A search among crystals of space group Cmmm for a specified density

This brief records a search among 11 crystals of space group Cmmm for a density of 13.6 g/cm³ (tolerance 0.4 g/cm³). Each candidate is calculated in turn with MACE at the MACE-MPA-0 level.

Known values of mean atomic mass for the candidates are listed in the following table.

| candidate | mean atomic mass (u) |
|---|---|
| PtIr | 193.7 |
| BaCu3O4 | 49.0 |
| LaBi2 | 185.6 |
| YCo2Ir3 | 130.6 |
| HfCr3N4 | 48.8 |
| CoNiPt2 | 126.9 |
| AgMo | 101.9 |
| TaNbAl2O8 | 38.0 |
| Zr3HfC2N2 | 63.0 |
| Ba2SrPb3O9 | 75.2 |
| Ba2SrZrTi2O9 | 46.2 |

In earlier results for crystals of space group Cmmm, the mean atomic mass and the density mostly rise together, so that a higher mean atomic mass tends to accompany a higher density. This informs the choice of candidate.

1. The first result, for PtIr, is 20.8 g/cm³.
2. The last value being too high, AgMo follows, with a lower mean atomic mass of 101.9 u. It returns 10.2 g/cm³.
3. The straight line through the two most recent results reaches the target near a mean atomic mass of 131.3 u. YCo2Ir3, with 130.6 u, is the closest candidate left. Its result is 13.6 g/cm³.

This crystal therefore meets the requirement, and the search concludes after three runs.